**Picking one of the crystals that contain silicon by its minimum direct gap**

The task was to find a crystal with a minimum direct gap of 3.55 eV, within 0.20 eV, among 12 crystals that contain silicon. Calculations used r2SCAN+rVV10 in VASP, one crystal after another. The mean atomic mass was already known for every candidate. It is listed below.

```
candidate,mean atomic mass (u)
FeSi (P2_13),42
Si3Ge (P-4m2),39
Ru2SiGe (P2_1),76
SiGe (Pmma),50
Si2SnO6 (C2),30
Si7Sn (I-42m),39
SiGeSnO6 (P2),35
Ru4Si3Ge (R3),70
HgSiPN (P3m1),68
SiHCl2 (P2_1/c),25
WSi2 (P6_222),80
CrSi2 (P6_422),36
```

We relied on a trend seen in crystals that contain silicon. Where the mean atomic mass was higher, the minimum direct gap was mostly smaller. The next candidate was picked on that basis. A first calculation on Ru2SiGe gave a minimum direct gap of 0.33 eV. Too low. The next candidate needed a lower mean atomic mass. Si3Ge had 39 u and gave 0.81 eV. The value fell short, so we moved to a lower mean atomic mass. SiHCl2, at 25 u, gave 4.98 eV. We drew a straight line through the last two results. It reached the target at a mean atomic mass of about 30 u. The closest remaining candidate was Si2SnO6 (30 u). It gave 4.24 eV. From the last two results, a straight line pointed to a mean atomic mass near 35 u. We took SiGeSnO6, whose mean atomic mass was 35 u. It gave 3.55 eV. This crystal met the target of 3.55 eV. The search ended.